Setting the biaxial strain in the (110) plane so that BaTiO3 (cubic perovskite) has the required mean nearest-neighbour distance

We seek the biaxial strain in the (110) plane at which BaTiO3 (cubic perovskite) has a mean nearest-neighbour distance of 2.1929 Å (tolerance 0.0005 Å). The mean nearest-neighbour distance is calculated with PBE, using VASP 6.6.1. Restrict the search to 0, +0.8, +1.6 and +2.4 %, since these are the only settings at which runs can be carried out.

A first calculation at 0 % yields 2.1836 Å. The value so far is too low. Since stretching a crystal usually moves its atoms apart, the next setting to try is +1.6 %, which gives 2.1898 Å. A linear estimate from the last two runs puts the target near +2.40 %. We take the closest setting, +2.4 %, and obtain 2.1932 Å. That is close enough to the target, so we stop here.